To find which of 9 films with (110) faces that contain selenium came to a minimum direct gap of 3.92 eV, within 0.04 eV, candidates were calculated singly in VASP 6.6.1 with LDA.

Values of mean nearest-neighbour distance from earlier calculations were available for all candidates and are given below.

| candidate | crystal structure | film | mean nearest-neighbour distance (Å) |
|---|---|---|---|
| GaCuSe2(110) | I-42d | 5.9 Å | 2.337 |
| ZnSe(110) | zinc blende | 11.8 Å | 2.381 |
| BeSe(110) | zinc blende | 3.6 Å | 2.112 |
| SnPbSe2(110) | – | 9 Å, Sn at the surface | 2.807 |
| SnSeS(110) | I4_1md | 7.9 Å | 2.550 |
| Pb5SeS4(110) | I4/mmm | 5.9 Å | 2.695 |
| PbSe(110) | – | 9 Å, Pb at the surface | 2.846 |
| Sb4Te5Se(110) | C2/m | 14.2 Å | 2.852 |
| Cd2SeS(110) | P4/mmm | 5.5 Å | 2.636 |

The choice of candidates followed earlier results for films with (110) faces that contain selenium, in which a larger mean nearest-neighbour distance mostly came with a smaller minimum direct gap.

1. First, SnSeS(110) was taken, giving a minimum direct gap of 0.65 eV.
2. The result was too low, so a crystal with a smaller mean nearest-neighbour distance was taken next: GaCuSe2(110), whose mean nearest-neighbour distance is 2.337 Å. It gave 0.88 eV.
3. Since the value fell short of the target, the next candidate was BeSe(110), with a smaller mean nearest-neighbour distance of 2.112 Å. Its result was 3.89 eV.

The crystal therefore met the requirement, and the search stopped here.